We calculate the band gap of 10 films that contain yttrium with r2SCAN in the unnamed code, one candidate at a time, until one comes within 0.2 eV of 1.2 eV.

The table below lists the mean nearest-neighbour distance of each candidate, taken from earlier calculations.

```
candidate,crystal structure,film,mean nearest-neighbour distance (Å)
KNaY2F8(11-20),–,"8 Å, Na at the surface",2.2250
YP(001),rock salt,8.4 Å,2.7973
YNi2Si2(100),I4/mmm,5.9 Å,2.3735
YGe3(001),Cmcm,9.7 Å,2.5998
YBi(110),rock salt,8.8 Å,3.0886
LaYO3(001),C2/m,5.7 Å,2.2704
YSc2N3(001),Cmcm,4.7 Å,2.1364
Y2AlRe2Sb(010),Amm2,6.3 Å,2.6623
YSc2In2N5(010),Imm2,6.9 Å,2.2714
Y10Se2O13(100),–,"11 Å, Se at the surface",2.2470
```

The search draws on a trend seen in earlier results for films that contain yttrium: a larger mean nearest-neighbour distance mostly comes with a smaller band gap. First up is YGe3(001). The calculation gives a band gap of 0.0 eV. Since we fell short, the next choice is YSc2In2N5(010), with a smaller mean nearest-neighbour distance of 2.2714 Å. Its result is 1.2 eV. Since the value is within the tolerance, this is the crystal the search was meant to find.